This entry tracks a search over strain along [0001] under uniaxial stress for CoNi4Si10 (R-3m). The target is a transverse strain of 0.283 % within 0.060 %, and each run uses SevenNet-0 in SevenNet. Only -1.5, -0.75, +0.75 and +1.5 % are available as settings for the runs.

Run 1, at -1.5 %, comes out at 0.618 %. Because a crystal that is stretched in one direction usually shrinks across it, a value that is too high means stepping toward -0.75 %. Result: 0.313 %. Close enough to 0.283 %. Done after two runs.